The question is which of 15 crystals of space group R3 has a density of 5.681 g/cm³, within 0.200 g/cm³. The density is calculated with PBEsol in Quantum ESPRESSO 7.5, for one candidate at a time.

The candidates and their known values of mean atomic mass are shown below.

```json
[
  {"candidate": "CsCdP3O6", "mean atomic mass (u)": 39},
  {"candidate": "Mg2HfGeSe6", "mean atomic mass (u)": 77},
  {"candidate": "Sc2AlBiO6", "mean atomic mass (u)": 42},
  {"candidate": "ScGa2InO6", "mean atomic mass (u)": 40},
  {"candidate": "Li7BiO6", "mean atomic mass (u)": 25},
  {"candidate": "Hf3Sn3N8", "mean atomic mass (u)": 72},
  {"candidate": "Cu2GeSnO6", "mean atomic mass (u)": 41},
  {"candidate": "CrAlMo4N6", "mean atomic mass (u)": 46},
  {"candidate": "Co3NiSi4", "mean atomic mass (u)": 43},
  {"candidate": "GaFe3O6", "mean atomic mass (u)": 33},
  {"candidate": "Li2IrReO6", "mean atomic mass (u)": 49},
  {"candidate": "NaV2HO6", "mean atomic mass (u)": 22},
  {"candidate": "W2MoN3", "mean atomic mass (u)": 84},
  {"candidate": "ScAl2InSe6", "mean atomic mass (u)": 69},
  {"candidate": "Ru4Si3Ge", "mean atomic mass (u)": 70}
]
```

The choice is guided by earlier results. For crystals of space group R3, those with a higher mean atomic mass mostly show a higher density. The first candidate is Ru4Si3Ge. Its density comes out as 8.836 g/cm³. The result is too high. The next candidate is Co3NiSi4, with a lower mean atomic mass of 43 u. It gives 6.786 g/cm³. A linear estimate from the last two results places the target near a mean atomic mass of 28 u. The closest remaining candidate is Li7BiO6 (25 u). It gives 4.266 g/cm³. A straight line through the last two results puts the target at a mean atomic mass of about 35 u. Of the candidates left, GaFe3O6 comes nearest, at 33 u. It gives 5.677 g/cm³. This crystal is the one sought. The search took four runs.